**Determination of the strain along [001] under uniaxial stress at which TiAl (P4/mmm) attains a target volume per atom**

The aim is to find the strain along [001] under uniaxial stress at which the volume per atom of TiAl (P4/mmm) equals 16.087 Å³ to within 0.006 Å³. Calculations were performed with r2SCAN in VASP. Calculations are available only at -1, -0.5, 0, +0.5 and +1 %.

At 0 %, the first calculation yields 16.056 Å³. Because stretching a crystal usually gives it more volume and the present value is too low, setting +0.5 % was taken next. It gave 16.088 Å³. With this result inside the tolerance, the search is complete. It required two runs.